The goal is a formation energy of -1.02 eV/atom, within 0.02 eV/atom. The candidates are 11 crystals of space group Pm. We calculate them one after the other with rev-vdW-DF2, using VASP 6.6.1. We already know the mean nearest-neighbour distance of every candidate from earlier calculations:

| candidate | mean nearest-neighbour distance (Å) |
|---|---|
| NbW3Se2S6 | 2.4533 |
| Mg2CdSn5Se8 | 2.6968 |
| Ti2W2Te6SeS | 2.6149 |
| Pb4TeSeS2 | 2.9447 |
| W4Te5Se3 | 2.6297 |
| ZrPtTe2S2 | 2.5642 |
| Ge3PbTeSe2S | 2.5900 |
| NbMo3SeS7 | 2.4280 |
| Bi2Sb2Te5Se | 2.9861 |
| Sn4AsS2Cl | 2.6689 |
| Ge3SnTe4 | 2.8144 |

We use a trend from earlier results. In crystals of space group Pm, a larger mean nearest-neighbour distance usually comes with a higher formation energy.

For Sn4AsS2Cl, the first candidate, the formation energy is -0.48 eV/atom. Too high. We move to a smaller mean nearest-neighbour distance and choose NbW3Se2S6, whose mean nearest-neighbour distance is 2.4533 Å. The result is -0.79 eV/atom. The result is too high, so we go to a smaller mean nearest-neighbour distance. The next candidate is NbMo3SeS7 (mean nearest-neighbour distance 2.4280 Å). We get -1.03 eV/atom. This is the crystal we were looking for.